Tuning the density of TiNb2VO8 (Pmmm) by biaxial strain in the (001) plane

The density of TiNb2VO8 (Pmmm) should reach 5.34 g/cm³ within 0.02 g/cm³. The biaxial strain in the (001) plane is varied to find the point. Method: PBEsol, program: VASP. The choice is limited to -1.5, 0, +1.5 and +3 %. Runs at other settings are not possible.

Run 1, at 0 %: 5.22 g/cm³.

The value so far is too low. It is known that stretching a crystal usually lowers its density. So the next setting is −1.5 %. It gives 5.34 g/cm³.

The target was 5.34 g/cm³. This result is within the tolerance. No further runs are needed.